## Setting the maximum zone-centre phonon frequency without LO shift of LiCoO2 (R-3m) with the biaxial strain in the (0001) plane: a worked example

We want the maximum zone-centre phonon frequency without LO shift of LiCoO2 (R-3m) to equal 596 cm⁻¹, within 1 cm⁻¹. The setting we vary is the biaxial strain in the (0001) plane. Each run is a PBEsol calculation in VASP. Only the following settings can be chosen for a run: -1.2, 0, +1.2 and +2.4 %.

We begin at 0 %. The first run gives 587 cm⁻¹. We are too low. A single run cannot show the right direction. The second run, at −1.2 %, gives 596 cm⁻¹. The result is close enough to the target of 596 cm⁻¹. We can stop the search now.